## Screening crystals of space group I2_12_12_1 for a prescribed band gap

Among 11 crystals of space group I2_12_12_1, we seek one with a band gap of 0.88 eV within 0.05 eV. The band gap is calculated for one candidate at a time with r2SCAN in GPAW.

Earlier calculations provide the formation energy for every candidate, as summarised in the following table.

```
candidate    formation energy (eV/atom)
HfSnS4                          −1.0070
ScAgTeS                         −1.0460
SiGe                             0.0126
CdSiSbAs                        −0.0738
BeSnTeC                          0.4334
InAgTeS                         −0.4555
MgSiSbAs                        −0.2477
HgSiSbAs                         0.0459
GeSeS                           −0.3671
ZnSiSbAs                        −0.1244
Sr2Au3PdGe4                     −0.5715
```

As earlier results for crystals of space group I2_12_12_1 show, candidates whose formation energy is higher usually have a band gap that is smaller. The search is steered by this trend. For the first candidate, HgSiSbAs, the calculation yields 0.00 eV. This result is too low, so a crystal with a lower formation energy is chosen next: Sr2Au3PdGe4, with a formation energy of −0.5715 eV/atom. It gives 0.00 eV. With the result too low, ScAgTeS is selected for its lower formation energy (−1.0460 eV/atom). Its calculated value is 1.36 eV. A linear estimate places the target at a formation energy of about −0.8785 eV/atom. Among the candidates still available, HfSnS4 (−1.0070 eV/atom) lies nearest and returns 0.86 eV. This crystal is therefore the one sought, and the search ends after four runs.